This report tracks a search for the biaxial strain in the (0001) plane that brings the density of SiSn (wurtzite) to 4.381 g/cm³ within 0.010 g/cm³, using WC in SIESTA. At present, runs can be done only at 0, +1, +2 and +3 %.

Starting at 0 % gives 4.454 g/cm³. So far the result is too high, and stretching a crystal usually lowers its density. The search therefore moves to +2 %, giving 4.316 g/cm³. By a straight line through the last two points, the target lies near +1.1 %. At +1 %, the closest available, the result is 4.383 g/cm³. The target, 4.381 g/cm³, is met within tolerance. Search complete.